We search for the biaxial strain in its plane that gives InS (single layer) a film height of 5.18 Å within 0.01 Å. The film height is calculated with revTPSS in VASP. Only the settings 0, +0.8, +1.6 and +2.4 % are available for calculation.

The search starts at 0 %, which gives 5.21 Å. At the starting setting, which lies at one end of the range, the value came out too high. All remaining candidates lie on one side of this setting. Of these, +1.6 % was run next. Its result is 5.14 Å. A linear estimate gives about +0.69 %. The nearest setting that can be used is +0.8 %. It gives 5.18 Å. With 5.18 Å, the run at +0.8 % meets the target of 5.18 Å. The search used three runs.